This entry seeks the biaxial strain in the (001) plane at which PbZrO3 (P4mm) has a minimum direct gap of 2.82 eV. A deviation of 0.02 eV is accepted. The runs use rev-vdW-DF2 in CP2K. The structures used here come from an earlier relaxation with PBEsol. Runs are available only at the following settings: -2, -1, 0, +1 and +2 %.

The first run, at +1 %, gives 2.56 eV. The target is higher. With one run only, the way to go is unclear. The next run is at 0 %. It gives 2.64 eV.

By a linear estimate, the target lies near −2.2 %. The next run uses −2 %, which is nearest. It gives 2.83 eV. This is close enough to the target. No further runs are needed.